### Searching films with (010) faces that contain oxygen for a chosen electron affinity

Here we look for a crystal with an electron affinity of 5.2 eV, within 0.1 eV, among 9 films with (010) faces that contain oxygen. One candidate at a time is calculated with PBE using GPAW. Here is the band gap of every candidate, taken from earlier calculations:

```
candidate	crystal structure	film	band gap (eV)
ZrSiN2O(010)	Cc	8.6 Å	2.478
La2S2O(010)	Pnma	6.1 Å	2.145
HfSn3O8(010)	Cmmm	6.9 Å	1.694
ZrHfO4(010)	Cmmm	6.9 Å	3.669
MgZnO2(010)	Pmc2_1	17.0 Å	2.039
ZnAg2SnO4(010)	C2/m	6.4 Å	0.445
LiPbIO(010)	C2/m	4.1 Å	3.148
Ta2O5(010)	Pmmn	6.6 Å	1.916
HfGeO4(010)	Cmmm	13.4 Å	1.301
```

Earlier results for films with (010) faces that contain oxygen show that those with a larger band gap mostly have a smaller electron affinity. We can use this to guide the choice.

The first candidate is HfGeO4(010), and its electron affinity comes out as 6.0 eV. The value lies above the target. A crystal with a larger band gap is therefore next: Ta2O5(010), whose band gap is 1.916 eV. It gives 3.7 eV. Using a straight line through the two latest results, the estimate is a band gap of about 1.515 eV. Of the candidates left, HfSn3O8(010) (1.694 eV) is closest, and its result is 5.9 eV. So far the search has not found a match. From the results and the rule that guided the search, the crystal we want should have a band gap between 1.694 eV and 1.916 eV, yet none of the remaining candidates falls in that range. The closest result came from HfSn3O8(010), with 5.9 eV.